**Finding the biaxial strain in the (110) plane that gives ZrNbN2 (P4/mmm) a chosen volume per atom**

This section searches for the biaxial strain in the (110) plane that gives ZrNbN2 (P4/mmm) a volume per atom of 11.04 Å³, within 0.03 Å³, using PBE in VASP 6.6.1. Calculations are available only at the following settings: -3.6, -2.4, -1.2 and 0 %.

The first run, at 0 %, gives 11.44 Å³. So far the result is too high, and stretching a crystal usually gives it more volume. The search therefore moves to −1.2 %, on the side that corrects this, and obtains 11.24 Å³.

Fitting a straight line to the last two runs places the target at about −2.4 %. We take −2.4 %, the nearest available setting, which yields 11.02 Å³. That is close enough to 11.04 Å³ to fall within the tolerance, and the search stops after three runs.